The question here is at which share of N replaced by P the mean nearest-neighbour distance of BN (single layer) reaches 1.48 Å, within 0.01 Å. We answer it with GFN1-xTB calculations in tblite 0.8.0. The calculations are restricted to the following settings: 0, 16.7, 50, 83.3 and 100 %.

The first run, at 83.3 %, gives 1.72 Å. The value is above the target. Since one run alone does not indicate the direction, we try 16.7 %, which gives 1.48 Å. This is within the tolerance, and the search ends with two runs in total.